### Screening crystals that contain gallium for a chosen effective electron mass

Let's find a crystal among 16 crystals that contain gallium whose effective electron mass is 0.353 mₑ, within 0.020 mₑ. We run VASP with PBE on one candidate at a time. Each candidate's band gap is already known from earlier calculations, and the table collects them:

```
candidate    structure  band gap (eV)
YGaO3             P3m1          1.105
AlGaInN3            Cc          1.567
AlGaAg2Te4         I-4          0.568
ScGa2BiO6           R3          2.699
YGaPbO4           I4mm          1.595
Ga2SiO5           Pnnm          3.176
GaBiO4          P3_121          0.980
AlGaIn4AsP5         Cm          0.617
Y3Al2GaO9        P-3m1          2.804
Al2Ga3P5         I-4m2          1.569
ScAlGa2N4         P3m1          2.354
LuAl2GaS6           R3          1.797
AlGa5As3P3          Pm          0.954
AlGa4P5          I-4m2          1.614
Mg2GaInO5     P6_3/mmc          1.988
Sc8AlGaN10         P-1          0.354
```

Earlier results give a useful rule for crystals that contain gallium: where the band gap is larger, the effective electron mass is mostly larger as well. We let this guide the choice.

The first candidate is Al2Ga3P5, which gives 0.313 mₑ.

As the result falls short of the target, AlGa4P5, with a larger band gap of 1.614 eV, is calculated next and gives 0.365 mₑ.

So this crystal is the one we wanted, and we are done.